**Choosing among crystals of space group C222 by Young's modulus**

In this exercise, the Young's modulus of 8 crystals of space group C222 is calculated one candidate at a time, using PET-OMat-S in UPET, until one comes within 10.0 GPa of 294.2 GPa. The following table gives the volume per atom for each candidate, as found in earlier calculations.

```
candidate,volume per atom (Å³)
Nb2CrSi6,13.897
ZrTaW2Si8,14.574
Lu2Fe3NiB4C2,10.695
Zr2Ni2IrRuSi4,14.736
Cr2WSi6,12.548
ZnCd3PbTe4Se,35.838
TiVW2N2,11.873
Mg3Te2Se,28.122
```

Previous work on crystals of space group C222 shows that a larger volume per atom mostly comes with a lower Young's modulus, which gives us a sensible order in which to try the candidates. For Cr2WSi6, the first candidate, the calculated Young's modulus is 328.9 GPa. The result is above the target, so we move to a crystal with a larger volume per atom. We choose ZrTaW2Si8 (14.574 Å³), which gives 289.5 GPa. That matches the target of 294.2 GPa within the tolerance, and the search is complete after two runs.